We search 8 crystals of space group P-3m1 that contain bismuth for one with a band gap of 1.24 eV to within 0.08 eV, running HSE06@PBE calculations in GPAW one candidate at a time. We took structures that had already been relaxed with PBEsol. We already have the mean atomic mass for all candidates, as listed below.

```
candidate  mean atomic mass (u)
SrMg2Bi2                    111
Sr2CaBi2                    127
LaGa2BiO6                    58
CaMg2Bi2                    101
Bi2SO2                       96
Cs3Bi2Br9                   110
YIn2BiO6                     62
LaAl2BiO6                    50
```

Earlier results give us a hint for crystals of space group P-3m1 that contain bismuth. Those whose mean atomic mass is higher mostly have a band gap that is smaller, so we pick candidates with that in mind.

Our first calculation is for Sr2CaBi2, and it gives a band gap of 0.65 eV.

We need to go up, so we try a lower mean atomic mass: SrMg2Bi2 at 111 u, which gives 1.18 eV.

This is close enough, so the search ends with this crystal after two runs.